# Determination of the pressure at which CaCN2 (R-3m) attains a specified density

This entry determines, by calculations with PET-OMAD-S in UPET, the pressure that brings the density of CaCN2 (R-3m) to 2.492 g/cm³ within 0.030 g/cm³. Runs can be performed only at 0, 5, 10 and 20 GPa.

The initial run is made at 0 GPa and gives 2.331 g/cm³. It is known that pressure raises the density. With the current value too low, the appropriate next setting is therefore 10 GPa, giving 2.620 g/cm³.

Linear estimation from the last two runs suggests 5.6 GPa. Taking the nearest available setting, 5 GPa, one obtains 2.489 g/cm³. That result lies within the tolerance, and the search is complete.

The complete sequence of runs is tabulated below.

| pressure (GPa) | density (g/cm³) |
|---|---|
| 0 | 2.331 |
| 10 | 2.620 |
| 5 | 2.489 |